## Finding the strain along [11-20] under uniaxial stress that gives MgGeN2 (R-3m) the wanted transverse strain

At which strain along [11-20] under uniaxial stress does the transverse strain of MgGeN2 (R-3m) reach -0.091 %, within 0.020 %? I ran PBEsol calculations in VASP to find out. The settings we could run are -1, -0.5, +0.5 and +1 %. Nothing in between was computed.

Starting at -1 % gives 0.193 %. The value so far is too high. Since a crystal that is stretched in one direction usually shrinks across it, the next run goes to +0.5 %, which gives -0.094 %.

That is within the tolerance, so the search stops here. An interpolation between runs puts exactly -0.091 % at about +0.484 %.